Goal: a maximum zone-centre phonon frequency without LO shift of 296.9 cm⁻¹ for Ga4Te3S (P3m1), within 0.7 cm⁻¹, by adjusting the biaxial strain in the (0001) plane. Calculations: PBE+D3(BJ), GPAW 26.7.0. I have -3, -2, -1 and 0 % to choose from when setting up runs, and nothing in between.

I began with 0 % and got 293.6 cm⁻¹. Since the starting setting was already an extreme one and the result was too low, I could only move in one direction. The next run, with -2 %, gives 301.1 cm⁻¹. Drawing a straight line through the last two results puts the target near -0.9 %. So next is -1 %, giving 296.9 cm⁻¹. That is close enough to 296.9 cm⁻¹, so I ended the search here.

For reference, I have collected all of these runs below in the order I ran them.

\begin{tabular}{lr}
\hline
strain (\%) & max. phonon at Γ, no LO shift (cm⁻¹) \\
\hline
0 & 293.6 \\
-2 & 301.1 \\
-1 & 296.9 \\
\hline
\end{tabular}